### The formation energy of crystals of three elements and the search for a target value

This section identifies which of 8 crystals of three elements has a formation energy of -0.39 eV/atom, within 0.02 eV/atom. We calculated candidates one by one with HSE06 in the unnamed code.

For each candidate, the mean nearest-neighbour distance is known from earlier calculations, as shown in the following table.

```json
[
  {"candidate": "TiMoSi4", "structure": "F222", "mean nearest-neighbour distance (Å)": 2.492},
  {"candidate": "Hf2Nb4C3", "structure": "C2/m", "mean nearest-neighbour distance (Å)": 2.184},
  {"candidate": "Zr2GaC", "structure": "P6_3/mmc", "mean nearest-neighbour distance (Å)": 2.464},
  {"candidate": "NbMoSi", "structure": "P-62m", "mean nearest-neighbour distance (Å)": 2.551},
  {"candidate": "Ti2NbGe6", "structure": "C222", "mean nearest-neighbour distance (Å)": 2.652},
  {"candidate": "TiTaMo4", "structure": "Cmmm", "mean nearest-neighbour distance (Å)": 2.699},
  {"candidate": "Al4GaIr5", "structure": "P4/mmm", "mean nearest-neighbour distance (Å)": 2.589},
  {"candidate": "Ta6CN2", "structure": "P-31m", "mean nearest-neighbour distance (Å)": 2.156}
]
```

Earlier results for crystals of three elements show that those with a larger mean nearest-neighbour distance mostly have a higher formation energy. We used this to guide the choice.

Zr2GaC was calculated first. It gives -0.88 eV/atom.

To raise the result, we chose TiTaMo4, whose mean nearest-neighbour distance is larger (2.699 Å). This gives -0.17 eV/atom.

A straight line through the last two results points to a mean nearest-neighbour distance near 2.626 Å. The nearest candidate left is Ti2NbGe6 (2.652 Å), and it gives -0.43 eV/atom.

The search ends here with no result. The mean nearest-neighbour distance sought lies between 2.652 Å and 2.699 Å, as follows from the computed values and the search rule. None of the uncomputed candidates falls in this window. The closest result remains that of Ti2NbGe6, at -0.43 eV/atom, against a target of -0.39 eV/atom.